**Looking through crystals of four elements for the required longitudinal speed of sound**

My aim is a crystal among 12 crystals of four elements with a longitudinal speed of sound of 5.614 km/s, give or take 0.100 km/s. I run SevenNet-0 calculations in SevenNet 0.13.0 for one candidate after another.

Here are the known values of the volume per atom for the candidates, taken from earlier calculations.

```json
[
  {"candidate": "LiYbRhSb (F-43m)", "volume per atom (Å³)": 18.120},
  {"candidate": "AlGaCdSe4 (I-4)", "volume per atom (Å³)": 26.905},
  {"candidate": "LuNiAg2O4 (C2/m)", "volume per atom (Å³)": 14.056},
  {"candidate": "CdCu2SiO4 (Pmn2_1)", "volume per atom (Å³)": 12.445},
  {"candidate": "HgSnTeSe (Ima2)", "volume per atom (Å³)": 29.969},
  {"candidate": "HfTiW2Si4 (Pm)", "volume per atom (Å³)": 15.054},
  {"candidate": "HfTi2NbO8 (Cmm2)", "volume per atom (Å³)": 11.636},
  {"candidate": "Li2Ga2TeSe3 (C2)", "volume per atom (Å³)": 25.645},
  {"candidate": "AlIn2Cu3O6 (C2/m)", "volume per atom (Å³)": 12.927},
  {"candidate": "ZnCd3Te2Se2 (Cmm2)", "volume per atom (Å³)": 31.292},
  {"candidate": "YScTa2O8 (P2)", "volume per atom (Å³)": 12.615},
  {"candidate": "Ca2TiNbO6 (Pmm2)", "volume per atom (Å³)": 12.764}
]
```

I used a trend from earlier results for crystals of four elements. Those with a larger volume per atom mostly have a lower longitudinal speed of sound.

First I calculated Li2Ga2TeSe3, and the longitudinal speed of sound is 3.289 km/s.

Since the result is too low, I moved to LuNiAg2O4, whose volume per atom is smaller at 14.056 Å³. The result is 4.193 km/s.

The value is too low. So the next pick is HfTi2NbO8, whose volume per atom is smaller, at 11.636 Å³. It gives 7.214 km/s.

A straight line through the last two results puts the target at a volume per atom of about 12.918 Å³. Of the remaining candidates, AlIn2Cu3O6 comes nearest (12.927 Å³), and it gives 5.630 km/s.

This crystal meets the target of 5.614 km/s, and I stopped the search here.